This section searches for the biaxial strain in the (0001) plane that brings the mean nearest-neighbour distance of WTeSe (P6_3mc) to 2.598 Å, to within 0.001 Å, using PBE+D3(BJ) calculations in the unnamed plane-wave code. The choice is limited to -2.25, -1.5, -0.75 and 0 %, since these are the only settings at which runs can be made.

At 0 %, the first run yields 2.603 Å.

It is known that stretching a crystal usually moves its atoms apart. As the value obtained so far is too high, the search moves to -0.75 %, and the result there is 2.598 Å. With 2.598 Å at -0.75 %, the target is reached. In total, two runs were made.